The volume per atom of MgZn (WC type) should come to 17.64 Å³, within 0.03 Å³. The question is which biaxial strain in the (0001) plane achieves this, and PBEsol calculations in SIESTA settle it. Runs were possible at a fixed set of values, namely -0.75, 0, +0.75 and +1.5 %.

The search begins at 0 %, which gives 17.44 Å³. A known effect guides the next step: stretching a crystal usually gives it more volume. The value so far is too low. So the search moves to +1.5 %. That run gives 17.79 Å³.

The last two runs define a straight line. It hits the target at roughly +0.86 %. At +0.75 %, the nearest setting, the value is 17.62 Å³. The search ends at +0.75 %, with a value of 17.62 Å³. It met the target after three runs.